### Tuning the band gap of YSc4N5 (C2/m) by share of Sc replaced by Al

Calculations with PBEsol, performed in VASP, are used to determine the share of Sc replaced by Al at which YSc4N5 (C2/m) attains a band gap of 0.22 eV, within 0.07 eV. The admissible settings for a run are limited to 0, 25, 50, 75 and 100 %.

Starting at 50 %, the calculation gives 0.49 eV. The result exceeds the target, but one run does not indicate the direction of change. A second run at 0 % gives 0.00 eV. The straight line through the two most recent points crosses the target at about 22 %. A run at 25 %, the nearest available setting, gives 0.18 eV. As this is within the tolerance of the target value, no further runs were made. The search required three runs.